# Searching crystals of space group Cm for a wanted Debye temperature

The question was which of 12 crystals of space group Cm had a Debye temperature of 368.55 K, within 20.00 K. We calculated the Debye temperature one candidate at a time, with PBEsol in the unnamed plane-wave code. We started from earlier results. The table gives the mean nearest-neighbour distance for each candidate.

| candidate | mean nearest-neighbour distance (Å) |
|---|---|
| ZrHf3Si8 | 2.55 |
| Al3SbAsP | 2.44 |
| V2Mo2Si7Ge | 2.56 |
| Si4GeSn2C5 | 1.96 |
| B2PN | 1.68 |
| AlGa3P2N2 | 2.04 |
| MgHgS2 | 2.47 |
| W2P3N | 2.03 |
| CuAgSi4P6 | 2.24 |
| Mg3Be2CdTe6 | 2.58 |
| ZnGaCuS3 | 2.27 |
| Na4Mg4Sb3P | 2.79 |

For crystals of space group Cm, earlier data linked mean nearest-neighbour distance and Debye temperature. A larger mean nearest-neighbour distance mostly came with a lower Debye temperature. That guided which candidate we tried.

First came B2PN. Its Debye temperature was 1314.65 K. This was too high. We picked Na4Mg4Sb3P, with a larger mean nearest-neighbour distance of 2.79 Å. The result was 229.13 K. Fitting a straight line to the last two results gave a mean nearest-neighbour distance of about 2.65 Å. The next run was on Mg3Be2CdTe6, with 2.58 Å. The value was 207.09 K. Mg3Be2CdTe6 did not follow the rule. Its result moved away from the target. Mean nearest-neighbour distance alone did not decide the outcome. We continued. Since the result falls short, the next pick has a smaller mean nearest-neighbour distance: MgHgS2 at 2.47 Å, yielding 212.46 K. Too low. The next candidate needed a smaller mean nearest-neighbour distance. ZnGaCuS3 had 2.27 Å and gave 360.25 K. This was the crystal we were looking for. The search stopped.